At which biaxial strain in the (0001) plane does Sb (R-3m) reach a density of 6.91 g/cm³, within 0.01 g/cm³? Runs with LDA in GPAW 26.7.0 answer this. The grid of settings is fixed at 0, +0.75, +1.5 and +2.25 %, so every run has to use one of these.

The starting run, at 0 %, yields 7.00 g/cm³.

As stretching a crystal usually lowers its density, a value that is too high calls for a step toward +0.75 %. That run gives 6.95 g/cm³.

Straight-line estimate: +1.35 %. Next run at +1.5 %, the nearest available, returns 6.90 g/cm³.

That meets the target of 6.91 g/cm³ within tolerance. Search closed after three runs.